## Adjusting share of Mn replaced by Hf to set the density of Mn3As2 (C2/m)

This search determines the share of Mn replaced by Hf that brings the density of Mn3As2 (C2/m) to 11.6 g/cm³, within 0.1 g/cm³. Calculations use SevenNet-l3i5 and are performed in SevenNet 0.13.0. Runs are available only at the following settings: 0, 66.7, 83.3 and 100 %.

First run: setting 66.7 %, result 10.6 g/cm³. Result too low. To establish the direction, the next run is at 83.3 %: 11.3 g/cm³. The target has not yet been reached in the direction of the last step, so the setting is moved further, to 100 %. Result: 11.6 g/cm³. This is within the tolerance, and the search ends.